# Screening crystals that contain lanthanum for a target density

The question is which of 10 crystals that contain lanthanum reaches a density of 4.943 g/cm³, within 0.200 g/cm³. Each candidate is calculated in turn, with PET-OMat-S in UPET 0.3.1. The mean atomic mass is already known for each candidate:

\begin{tabular}{lrr}
\hline
candidate & structure & mean atomic mass (u) \\
\hline
LaFe5 & P6/mmm & 70 \\
LaMgSi & I4\_1md & 64 \\
LaH3C3O6 & R3m & 21 \\
La2MgP2Te & P-6m2 & 82 \\
LaAl2Ge2 & P-3m1 & 68 \\
LaCeRu4 & F-43m & 114 \\
La4NiS6O & P6\_3mc & 69 \\
SrLaFeO4 & Cmcm & 49 \\
CaLa3In4 & I4mm & 115 \\
LaInAu & P-62m & 150 \\
\hline
\end{tabular}

Earlier data on crystals that contain lanthanum: mean atomic mass and density mostly rise together. So a higher mean atomic mass points to a higher density. This guides the selection.

Run 1 is for La4NiS6O. It gives 5.204 g/cm³. The result is too high. Next is a crystal with a lower mean atomic mass: LaMgSi, with 64 u. It gives 4.162 g/cm³. This is too low. The next choice is LaAl2Ge2, whose mean atomic mass is higher, at 68 u. It gives 4.935 g/cm³. This crystal meets the target. The search is complete.